Using r2SCAN in VASP, we calculate the electron affinity of 12 films with (100) faces that contain oxygen one after the other until one reaches 3.760 eV within 0.200 eV. The geometries rest on PBEsol, with which we relax each crystal before the calculations reported here.

The table below lists the band gap for every candidate, taken from earlier calculations.

```
candidate,crystal structure,film,band gap (eV)
NbAlO4(100),C2/m,5.8 Å,4.16
MgZnO2(100),Pmmn,9.0 Å,1.36
ZrHfO4(100),Pmmn,5.4 Å,3.01
La2Si3N4O3(100),P-42_1m,3.9 Å,3.17
Hf3Se2O4(100),–,"8 Å, Se at the surface",1.16
LaNbSi2O8(100),I-4m2,6.9 Å,2.89
Li2CdSiO4(100),C2/m,19.2 Å,2.29
SnSiO4(100),Pmn2_1,8.9 Å,0.97
SiO2(100),Pna2_1,5.1 Å,6.37
NbGaO4(100),C2/m,11.9 Å,3.71
Ga2O3(100),C2/m,17.9 Å,2.90
TiVO4(100),Cmmm,12.9 Å,0.22
```

The choice of the next candidate follows a trend seen in earlier results for films with (100) faces that contain oxygen: a larger band gap mostly comes with a smaller electron affinity.

The search starts with La2Si3N4O3(100). Its electron affinity is 1.490 eV. Too low a value calls for a smaller band gap. With 0.97 eV, SnSiO4(100) fits, and its calculation yields 5.712 eV. The last two results, joined by a straight line, point to a band gap of about 1.99 eV. Of the candidates left, Li2CdSiO4(100) (2.29 eV) comes closest, and its calculation returns 0.527 eV. A straight line through the last two results puts the target at a band gap of about 1.47 eV. Among the remaining candidates, MgZnO2(100) comes nearest (1.36 eV), and it gives 3.640 eV. The crystal therefore satisfies the condition, and the search stops here.